**Looking for the right formation energy among crystals that contain silicon**

Using SCAN+rVV10 in VASP 6.6.1, we look for a crystal with a formation energy of -2.79 eV/atom, within 0.10 eV/atom, among 15 crystals that contain silicon. The candidates are calculated one by one. The following table gives the known mean atomic mass for each candidate.

| candidate | structure | mean atomic mass (u) |
|---|---|---|
| Si2SnO6 | C2 | 30 |
| SiTe2 | I-42d | 94 |
| TiNiSi | P-62m | 45 |
| SiO2 | P6_222 | 20 |
| Pd2Si | P-62m | 80 |
| CdAg2SiTe4 | I-42m | 108 |
| Zn2SiSnP4 | I-4 | 50 |
| MgCu2SiSe3S | Cm | 56 |
| SiPbP2 | I-42d | 74 |
| Li2MgSiSe3S | Cm | 42 |
| SiSnP2 | I-42d | 52 |
| ZrSi3Ge3C | P3m1 | 51 |
| SiF3 | Fm-3m | 21 |
| Ti2WSi6 | C222 | 50 |
| TaSi3Ge3C | P3m1 | 62 |

Earlier results tell us something useful here: among crystals that contain silicon, the formation energy is mostly higher when the mean atomic mass is higher. The choice of candidates follows this trend.

Our first run is for Si2SnO6, which gives -2.56 eV/atom. Too high. Next is SiF3, whose mean atomic mass is lower, at 21 u. Its result is -2.74 eV/atom. This lies within the tolerance of the target, so we have found our crystal.